### Screening crystals that contain silver by elastic constant C12

Which of 15 crystals that contain silver has an elastic constant C12 of 121.7 GPa, within 4.0 GPa? We calculate the elastic constant C12 for one candidate at a time, using PBEsol in the unnamed plane-wave code. For each candidate, the formation energy is already known from earlier calculations. The table shows these values.

| candidate | structure | formation energy (eV/atom) |
|---|---|---|
| In3AgAs2Se2 | P-4m2 | -0.2746 |
| CuAgSn | R-3m | 0.0588 |
| InFeAgPd | F-43m | 0.0234 |
| AlCuAg2 | P3m1 | -0.0229 |
| TaAlCuAg | P4mm | -0.0746 |
| LiAl2AgSe4 | I-4 | -0.8193 |
| MgAg2SiSe4 | I-42m | -0.4695 |
| AgPtBi2 | P-3m1 | -0.1461 |
| GaInAg2 | P4/mmm | 0.0145 |
| TiAl2Ag | P-6m2 | -0.2413 |
| TiAg3 | P6_3/mmc | 0.1031 |
| Y4CdAgHg2 | R-3m | -0.4897 |
| CuAg | WC type | 0.1378 |
| Ag5Pt3 | R-3m | -0.0145 |
| Ti3Ag | Cu3Au type | 0.0644 |

Earlier results for crystals that contain silver show a trend. Those with a higher formation energy mostly have a higher elastic constant C12. I used this to choose the next candidate.

1. The search begins with MgAg2SiSe4. Its elastic constant C12 is 51.2 GPa.
2. That value is too low. We move to a higher formation energy and take Ti3Ag, whose formation energy is 0.0644 eV/atom. The result is 110.4 GPa.
3. The value is too low, so the next crystal needs a higher formation energy. We try CuAg (0.1378 eV/atom) and get 119.6 GPa.

This result is within the tolerance, so the search is over. This is the crystal we wanted.